Here we ask which of 15 crystals of four elements comes within 3.00 GPa of a Young's modulus of 313.94 GPa. Calculations with GFN1-xTB in tblite 0.8.0 are run for one candidate after another. Earlier calculations give us a starting point: the mean nearest-neighbour distance of each candidate, shown in the table below.

| candidate | structure | mean nearest-neighbour distance (Å) |
|---|---|---|
| Al6SbAs3P2 | P31m | 2.39 |
| AlGa3SbP3 | R3m | 2.44 |
| Al2Ga2AsP3 | Pmm2 | 2.40 |
| Al6As3P2N | P31m | 2.22 |
| AlGa2As2P | P1 | 2.42 |
| Nb2Mo2Se3S3 | Pm | 2.52 |
| Ga3InSbN3 | Pmm2 | 2.13 |
| Al6GaBP8 | P1 | 2.30 |
| ZrTi2MoS8 | C2/m | 2.41 |
| Ga2InAs2P | I-4m2 | 2.47 |
| Si2Ge3Sn6Pb | C2 | 2.64 |
| Ti3VC2N2 | Cm | 2.04 |
| Si6Ge4SnC | Cm | 2.31 |
| Al10GaInAs12 | Amm2 | 2.42 |
| Co2Ni2Si3Ge | P1 | 2.34 |

Earlier results show that, for crystals of four elements, the Young's modulus is mostly lower where the mean nearest-neighbour distance is larger. This is the rule we use to pick candidates.

The first candidate is Si6Ge4SnC, and its Young's modulus comes out at 96.72 GPa. That is too low, so next we take a crystal with a smaller mean nearest-neighbour distance: Ti3VC2N2, whose mean nearest-neighbour distance is 2.04 Å. It gives 314.67 GPa. With that, this crystal meets the target of 313.94 GPa, and no further candidates need checking.